## A screen of zirconium-doped crystals for a chosen maximum gap near the Fermi level

The task was to find a crystal with a maximum gap near the Fermi level of 0.377 eV, within 0.020 eV, among 9 zirconium-doped crystals. Calculations used PBE+D3(BJ) in VASP, one crystal after another.

Earlier calculations gave the distance to the site's neighbours of each candidate. The table lists them.

| candidate | crystal structure | defect | mean distance to neighbours (Å) |
|---|---|---|---|
| Bi3SbTe6 | Cm | Zr-doped, cell of 30 atoms | 2.938 |
| HfSnSeS3 | P3m1 | Zr-doped, cell of 24 atoms | 2.622 |
| KNbCl6 | P2_1 | Zr-doped, cell of 32 atoms | 2.467 |
| HfSe2 | CdI2 type | Zr-doped, cell of 27 atoms | 2.685 |
| Bi2Sb2Te3Se3 | R3m | Zr-doped, cell of 30 atoms | 2.744 |
| Hf3SeS5 | P3m1 | Zr-doped, cell of 36 atoms | 2.559 |
| HfIN | R-3m | Zr-doped, cell of 24 atoms | 2.174 |
| HfSeS | P3m1 | Zr-doped, cell of 27 atoms | 2.621 |
| HfSnS4 | P-3m1 | Zr-doped, cell of 24 atoms | 2.562 |

We relied on a trend seen in zirconium-doped crystals. Where the distance to the site's neighbours was larger, the maximum gap near the Fermi level was mostly smaller. The next candidate was picked on that basis. The search began with Zr-doped KNbCl6, which gave 2.095 eV. This was too high. We picked Zr-doped Bi3SbTe6, with a larger distance to the site's neighbours of 2.938 Å. The result was 0.333 eV. Too low. The next candidate needed a smaller distance to the site's neighbours. Zr-doped Bi2Sb2Te3Se3 had 2.744 Å and gave 0.365 eV. This was the crystal we were looking for. The search stopped.